The question is which biaxial strain in the (0001) plane gives Al10WMo (P312) a strain normal to the plane of -0.41 %, within 0.08 %. It is answered by calculations with PBE, carried out in Quantum ESPRESSO. Calculations are available only at the following settings: -2, -1, +1 and +2 %.

A first calculation at -1 % gives 0.42 %. Because a crystal that is stretched in a plane usually gets thinner across it, a value that is too high points the search towards +2 %, where the result is -0.85 %.

Drawing a straight line through the last two results gives about +1.0 % for the target. The run is made at +1 %, the nearest available setting, and yields -0.42 %. As this falls within the tolerance, the search is complete.